### Screening films that contain tantalum for a target density of states near the Fermi level

We are looking for a crystal with a density of states near the Fermi level of 0.50 states/eV per atom, give or take 0.03 states/eV per atom, among 14 films that contain tantalum. Each candidate is calculated in turn with PBEsol, using the unnamed plane-wave code.

Values of mean nearest-neighbour distance already calculated for the candidates:

| candidate | crystal structure | film | mean nearest-neighbour distance (Å) |
|---|---|---|---|
| TaNb3Ru4(010) | – | 12 Å, Nb at the surface | 2.61 |
| ZrHf3Ta2Si4(100) | – | 14 Å, Zr at the surface | 2.56 |
| HfTa2NbC4(010) | C2/m | 7.9 Å | 2.15 |
| TiTaNb2C4(110) | P4mm | 8.8 Å | 2.11 |
| Ta2NbSi2Ge4(001) | C222 | 20.0 Å | 2.61 |
| TaVC2(10-10) | R-3m | 5.3 Å | 1.96 |
| Ti10Ta5Bi3Sb2(110) | – | 12 Å, Sb at the surface | 2.78 |
| Zr2TaGe2(100) | P4/mbm | 10.4 Å | 2.66 |
| HfTa4C5(100) | C2/m | 9.1 Å | 2.10 |
| TaW(100) | – | 8 Å, Ta at the surface | 2.67 |
| Ti2TaBi(110) | P4/mmm | 4.9 Å | 2.69 |
| TaWMo(100) | – | 8 Å, Mo at the surface | 2.60 |
| Ta2CS(11-20) | R-3m | 11.3 Å | 2.24 |
| TaWN2(010) | Cm | 7.6 Å | 1.98 |

Among films that contain tantalum, a larger mean nearest-neighbour distance has mostly gone with a higher density of states near the Fermi level in earlier results. The search uses this as a guide.

We begin with Zr2TaGe2(100). Its density of states near the Fermi level is calculated as 0.84 states/eV per atom.

That is too high, so a crystal with a smaller mean nearest-neighbour distance is next: ZrHf3Ta2Si4(100), whose mean nearest-neighbour distance is 2.56 Å. It gives 0.74 states/eV per atom.

On a straight line through the last two results, the target would lie at a mean nearest-neighbour distance of roughly 2.32 Å. Among the remaining candidates Ta2CS(11-20) comes closest, with 2.24 Å. It gives 0.50 states/eV per atom.

This crystal is the one sought, and the search ends.